Target: a maximum zone-centre phonon frequency without LO shift of 352.9 cm⁻¹, within 6.0 cm⁻¹. Candidates: 11 crystals that contain molybdenum. Method: LDA in CP2K 2026.2, one candidate at a time. The table lists the bulk modulus of each candidate from earlier calculations.

```
candidate         bulk modulus (GPa)
MoTe2 (P6_3/mmc)               44.35
MoTeSe (P-6m2)                 49.17
MoSe2 (P6_3/mmc)               52.50
TiMoS4 (Cm)                    67.67
TiMoSeS3 (P3m1)                57.51
Mo4Te7Se (P3m1)                45.45
MoSiGe (I4mm)                 203.75
ZrMoN2 (P-6m2)                325.82
CrMoSe4 (P-6m2)                51.40
MoTeSe (P6_3mc)                50.08
MoSnSe4 (P2/m)                 49.84
```

The choice follows a trend seen in earlier results for crystals that contain molybdenum. When the bulk modulus is higher, the maximum zone-centre phonon frequency without LO shift is mostly higher too. Candidate 1 is Mo4Te7Se, with a result of 315.2 cm⁻¹. Below the target, so we move to a higher bulk modulus. TiMoS4 has 67.67 GPa and gives 412.9 cm⁻¹. A straight line through the last two results puts the target at a bulk modulus of about 54.02 GPa. Among those left, MoSe2 comes nearest (52.50 GPa). It gives 355.6 cm⁻¹. The search is complete. This is the crystal it was looking for.